The volume per atom of H4CSN2 (Pnma) should come to 10.519 Å³, within 0.008 Å³. The strain along [001] under uniaxial stress that achieves this is sought with rVV10 in the unnamed plane-wave code. Runs are possible only at -1.2, 0, +1.2 and +2.4 %.

A first calculation at 0 % returns 10.547 Å³.

The value so far is too high. Since stretching a crystal usually gives it more volume, the next setting is −1.2 %. It gives 10.517 Å³.

That is within the tolerance of the target, so the search ends.